## Search among crystals of space group R3m for a given minimum optical phonon frequency

Calculations with PBE in GPAW 26.7.0, one candidate at a time, look for a minimum optical phonon frequency of 125.42 cm⁻¹ within 4.00 cm⁻¹ among 11 crystals of space group R3m.

Below are the mean nearest-neighbour distances of all candidates, as calculated earlier.

| candidate | mean nearest-neighbour distance (Å) |
|---|---|
| Al2CS | 2.0467 |
| KNbSe3 | 2.6462 |
| CdHgTeSe | 2.7488 |
| CdHgTeS | 2.6445 |
| MoSiC2 | 1.9379 |
| LiBTe2 | 2.3376 |
| BaCO3 | 1.5922 |
| Li3GaIn | 2.7638 |
| GeS | 2.5580 |
| LiBSe2 | 2.1143 |
| LiBS2 | 1.9757 |

Previous results for crystals of space group R3m mostly pair a larger mean nearest-neighbour distance with a lower minimum optical phonon frequency, and candidates are chosen accordingly. Candidate 1 is CdHgTeSe, with a minimum optical phonon frequency of 26.55 cm⁻¹. Since the result falls short, the next pick has a smaller mean nearest-neighbour distance: LiBS2 at 1.9757 Å, yielding 125.52 cm⁻¹. This crystal is the one looked for, and the search ends here.